A value of the pressure is sought for which TiSi2 (Fddd) has a volume per atom of 14.0 Å³, within 0.1 Å³. The volume per atom is calculated with r2SCAN using the unnamed code. The available settings are restricted to 0, 3, 6 and 12 GPa.

At 3 GPa, a value of 13.7 Å³ is obtained.

Because pressure lowers the volume per atom, a value that is too low indicates on which side the search should continue. Accordingly, 0 GPa is tried next, and 14.0 Å³ is obtained. Agreement with the target within the tolerance is reached, and the search is closed, two runs having been made.